Finding a crystal with a set effective electron mass among crystals that contain arsenic

Candidates: 11 crystals that contain arsenic. Target effective electron mass: 0.268 mₑ, within 0.020 mₑ. Method: PBE in FLEUR MaX-R8.1, one candidate at a time. Earlier calculations give the band gap of each candidate:

```
candidate            band gap (eV)
AlGa2As3 (I-4m2)             0.630
LiAsO2 (R-3m)                1.040
Al2B2AsPN2 (P3m1)            0.395
AlAs (zinc blende)           1.509
Al4As3P (P-43m)              1.389
Ga4As3P (Cm)                 0.458
Al2GaSbAs2 (I-4m2)           0.747
Ga4As3P (Amm2)               0.436
AlBAsN (P3m1)                0.382
Zr4Co4Sb3As (P-43m)          1.052
Al4SbAs3 (Pmm2)              0.848
```

Earlier results for crystals that contain arsenic show a trend. Those with a larger band gap mostly have a larger effective electron mass. This guides the choice.

The first candidate is Zr4Co4Sb3As. Its effective electron mass comes out at 1.862 mₑ.

The result exceeds the target. So the search moves to a smaller band gap, picking AlBAsN (0.382 eV). The result is 0.257 mₑ.

This is the crystal sought. The search ends after two runs.